Task: find the thickness of a film with (100) faces that brings the mean nearest-neighbour distance of BaClF (P4/nmm) to 2.7105 Å (tolerance 0.0030 Å). Method: PET-MAD-S 1.6, program: UPET. The set of settings for which results can be obtained is limited to 4.4, 6.6, 8.9 and 11.1 Å.

First run: 6.6 Å, result 2.7360 Å. Since the value exceeds the target and one run gives no direction, the next run is at 8.9 Å. The result is 2.7497 Å.

The value moved away from the target. Turning to the other side, to 4.4 Å, gives 2.7119 Å. The result lies within the tolerance, and the search stops here, after three runs.